# Finding the biaxial strain in the (0001) plane that gives Ru2B3 (P6_3/mmc) a chosen volume per atom

Calculations with PET-MAD-S 1.6, run in UPET 0.3.1, can tell us at which biaxial strain in the (0001) plane the volume per atom of Ru2B3 (P6_3/mmc) comes to 9.248 Å³, within a tolerance of 0.010 Å³. Only the following settings can be computed: -1, -0.5, 0, +0.5 and +1 %.

At 0 %, the starting point, the result is 9.383 Å³.
With the current result too high, physics offers a clear hint: stretching a crystal usually gives it more volume. Following that hint, the search moves to -0.5 %, which gives 9.312 Å³.
Following a straight line through the latest two runs leads to roughly -0.95 %. At -1 %, the closest setting, the value is 9.244 Å³.
The target of 9.248 Å³ has now been reached closely enough, and the search finishes after three runs.